Search of crystals that contain zinc for a given band gap

Goal: among 16 crystals that contain zinc, find one with a band gap of 2.552 eV, within 0.100 eV. Band gap is calculated one candidate at a time with PBE+U in VASP. These calculations start from structures relaxed with PBE.

Mean atomic mass, already available, per candidate:

```
candidate          mean atomic mass (u)
ZnWO3 (C2/m)                         59
MnZnCo2F8 (Pm)                       33
Zn6Hg2SeS7 (P3m1)                    69
MgZnSeS (P3m1)                       50
ZnSiN2 (P2_1/c)                      30
ZnSiP2 (I-42d)                       39
ZnSnO3 (C2/m)                        46
ZnCd3O4 (P-43m)                      58
MgZnO2 (Pmn2_1)                      30
ZnSiO3 (C2/m)                        28
Zn2As2O7 (C2/m)                      36
Mn3ZnF8 (P2/m)                       32
ZnS (P6_3mc)                         49
ZnGeN2 (Pna2_1)                      42
ZnSiP2 (P-4m2)                       39
Mn2ZnCoF8 (P2/m)                     32
```

Guide for the selection: in earlier results for crystals that contain zinc, mean atomic masses and band gaps mostly move in opposite directions.

ZnGeN2 is run first and gives 1.945 eV. This lies below the target. A crystal with a lower mean atomic mass is tried next: Zn2As2O7, at 36 u. The result is 2.060 eV. Result too low. Next candidate ZnSiN2, mean atomic mass 30 u, lower than before. Result 3.169 eV. From a linear estimate, the target lies at a mean atomic mass of about 33 u. MnZnCo2F8 has 33 u and yields 0.000 eV. The result is below target, so Mn3ZnF8, with a lower mean atomic mass of 32 u, is next. It gives 2.599 eV. This crystal is the one the search was looking for.